Calculations with MACE-MPA-0, performed in MACE, are used to locate the strain along [1-100] under uniaxial stress at which MoC (WC type) has a transverse strain of 0.24 %, within 0.05 %. Within this study, a crystal can be computed at -2, -1, +1 and +2 % only.

An initial run is made at -2 %, and it gives 0.56 %. It is well established that a crystal that is stretched in one direction usually shrinks across it. As the current result was too high, the setting +1 % was the sensible next choice, and it returned -0.27 %. A straight line through the previous two results meets the target at approximately -0.8 %. Running at the nearest available setting, -1 %, gives 0.27 %. The result falls within the tolerance, which concludes the search.

For reference, all of the runs discussed so far are collected in the following table, in the sequence in which they were made.

| strain (%) | transverse strain (%) |
|---|---|
| -2 | 0.56 |
| 1 | -0.27 |
| -1 | 0.27 |